To find a Debye temperature of 275.78 K within 7.00 K among 12 crystals of space group I-4m2, we calculated the candidates one at a time with HSE06 in the unnamed code. We already have the mean atomic mass for all candidates, as shown here:

| candidate | mean atomic mass (u) |
|---|---|
| SrTiNiAs2 | 68.80 |
| SrTaNiAs2 | 95.42 |
| BaMgAl3 | 48.52 |
| Mg2Cd3Se5 | 78.07 |
| BaMgSi3 | 49.18 |
| Mg2Cd3S5 | 54.61 |
| SrCuAuGe2 | 98.68 |
| Ga2CuPS2 | 49.68 |
| Mg2Cd3Te5 | 102.38 |
| Ga2CuPSe2 | 65.32 |
| SrCuAgGe2 | 80.86 |
| BaMgGa3 | 74.16 |

Earlier results for crystals of space group I-4m2 show that those with a higher mean atomic mass mostly have a lower Debye temperature. This helps decide which candidate to try next.

A first calculation for BaMgAl3 gives a Debye temperature of 384.27 K. That is too high, so next comes a crystal with a higher mean atomic mass: Mg2Cd3Se5, at 78.07 u. It gives 209.89 K. A linear estimate from the last two results points to a mean atomic mass of about 66.90 u. The closest remaining candidate is Ga2CuPSe2, at 65.32 u, and it gives 324.45 K. A straight line through the last two results puts the target at a mean atomic mass of about 70.74 u. Of the crystals left, SrTiNiAs2 comes nearest (68.80 u) and gives 279.13 K. This is the crystal the search was after, found after four runs.